We look for the biaxial strain in the (100) plane at which Al3Ga2As3P2 (Imm2) has a density of 3.91 g/cm³, within 0.01 g/cm³, using PBE in VASP 6.6.1. Keep in mind that runs can be done only at -3, -2, -1 and 0 %.

Starting at 0 %, we get 3.75 g/cm³. Our value is too low. It is known that stretching a crystal usually lowers its density. Following that, we try −1 % and obtain 3.80 g/cm³. From the last two runs, a linear estimate places the target at about −3.2 %. At −3 %, the nearest available setting, we obtain 3.91 g/cm³. This meets the target of 3.91 g/cm³ within the tolerance, so no further runs are needed. In total the search took three runs.